To find a crystal among 15 crystals of the NiAs type with a density of 7.316 g/cm³ to within 0.300 g/cm³, sequential PBEsol calculations were carried out in VASP.

The following table contains the mean atomic mass of all candidates, which was known in advance.

\begin{tabular}{lr}
\hline
candidate & mean atomic mass (u) \\
\hline
FePd & 81.13 \\
AsTe & 101.26 \\
NbS & 62.48 \\
MgSe & 51.64 \\
TiSi & 37.98 \\
CoRu & 80.00 \\
MoSb & 108.86 \\
GaPb & 138.46 \\
GaBi & 139.35 \\
AgSb & 114.81 \\
RuSi & 64.58 \\
PtPb & 201.14 \\
PdS & 69.24 \\
MgAu & 110.64 \\
CoTe & 93.27 \\
\hline
\end{tabular}

Among crystals of the NiAs type, a higher mean atomic mass had mostly gone with a higher density in earlier results, and this was used to select the next candidate.

The calculation for MoSb, the first candidate, yielded 8.663 g/cm³. Since the value exceeded the target, the next candidate was chosen with a lower mean atomic mass. The calculation for CoTe (93.27 u) yielded 9.268 g/cm³. Contrary to the guiding tendency, the result for CoTe moved away from the target. Factors other than the mean atomic mass evidently played a role, and the search continued. As the result was too high, NbS followed, with a lower mean atomic mass of 62.48 u. It gave 6.870 g/cm³. Drawing a straight line through the last two results gave an estimated mean atomic mass of about 68.21 u. The closest remaining candidate was PdS, with 69.24 u, which gave 7.315 g/cm³. This crystal was accordingly the one sought, and no further candidates were examined after four runs.